Target: a Young's modulus of 104.3 GPa (tolerance 10.0 GPa) among 12 crystals that contain scandium. I run PET-MAD-S 1.6 in UPET on one candidate after another. The mean nearest-neighbour distance of every candidate is known from earlier calculations. I list them here.

| candidate | mean nearest-neighbour distance (Å) |
|---|---|
| ScAlIn4As5N (P3m1) | 2.446 |
| ScAl2In3N6 (P31m) | 1.987 |
| Y3Sc3AlN7 (Cm) | 2.204 |
| ScAlIn4As4N2 (P3m1) | 2.316 |
| Sc6GaBiC2 (P4/mmm) | 2.431 |
| BaScGeH (P-6m2) | 2.554 |
| ScHfB2 (Pmc2_1) | 2.153 |
| ScAgS2 (I-42d) | 2.477 |
| ScCu (CsCl type) | 2.809 |
| ScIrSi3 (I4mm) | 2.440 |
| ScNbMo2 (P2/m) | 2.784 |
| Sc4CN3 (Pm-3m) | 2.262 |

For crystals that contain scandium, earlier results suggest that the Young's modulus is mostly lower where the mean nearest-neighbour distance is larger. I pick candidates on that basis.

1. I begin with ScNbMo2 and get 167.4 GPa.
2. Too high, so next a crystal with a larger mean nearest-neighbour distance: ScCu, at 2.809 Å. It gives 104.6 GPa.

Done. ScCu reaches 104.6 GPa, close enough to 104.3 GPa, after two runs.